Search over the share of Al replaced by In for a target lattice parameter a of AlNi (CsCl type)

To locate the share of Al replaced by In giving a lattice parameter a of 4.140 Å (within 0.020 Å) for AlNi (CsCl type), a series of r2SCAN calculations was run in VASP. The grid of settings comprised 0, 33.3, 66.7 and 100 % only.

Starting at 66.7 %, we obtained 4.280 Å. As the first result lay above the target and its dependence on the setting was not yet known, the next run was made at 100 %. This gave 4.404 Å.

From the last two points, a linear estimate put the target at roughly 29 %. The closest setting, 33.3 %, was used next and gave 4.137 Å. This agreed with the target of 4.140 Å within the tolerance, and no more runs were needed after three runs.